### A set ionisation energy sought among films with (10-10) faces

Task: find which of 17 films with (10-10) faces had an ionisation energy of 4.794 eV, within 0.100 eV. The ionisation energy was calculated with PBEsol in VASP 6.6.1, one candidate at a time.

The band gap of each candidate was already known from earlier calculations:

| candidate | crystal structure | film | band gap (eV) |
|---|---|---|---|
| ZnSe(10-10) | wurtzite | 6.9 Å | 1.845 |
| AlGa3In2As6(10-10) | P31m | 18.4 Å | 0.680 |
| LaScO3(10-10) | P6_3/mmc | 6.5 Å | 3.565 |
| Ga2BN3(10-10) | – | 8 Å, B at the surface | 2.073 |
| Li2ZrF6(10-10) | P-31m | 8.6 Å | 6.836 |
| SiGe(10-10) | wurtzite | 10.2 Å, H-capped | 0.748 |
| Ga3As2P(10-10) | P6_3mc | 10.2 Å | 0.945 |
| KMgSb(10-10) | P6_3mc | 8.3 Å | 0.770 |
| In6PN5(10-10) | P31m | 10.9 Å | 0.416 |
| ZnS(10-10) | wurtzite | 13.1 Å | 2.240 |
| NaSrAs(10-10) | P-62m | 13.5 Å | 0.475 |
| AlP(10-10) | wurtzite | 6.7 Å | 1.737 |
| GaInO3(10-10) | P6_3/mmc | 5.8 Å | 1.337 |
| Sc2AlGa3N6(10-10) | P31m | 9.9 Å | 2.003 |
| In6SbAs2P3(10-10) | P31m | 12.8 Å | 0.848 |
| HgTe(10-10) | wurtzite | 15.9 Å | 0.177 |
| Al2Ga2In2Sb3As3(10-10) | – | 7 Å, Sb at the surface | 0.145 |

For films with (10-10) faces, earlier results showed band gap and ionisation energy rising together: where the band gap was larger, the ionisation energy was mostly higher as well. The candidates were chosen accordingly.

The first crystal calculated was Ga2BN3(10-10), with a result of 6.007 eV. Too high, so a crystal with a smaller band gap was taken next: AlGa3In2As6(10-10) (band gap 0.680 eV). It gave 4.872 eV. That matched the target of 4.794 eV within the tolerance, and the search among crystals stopped here.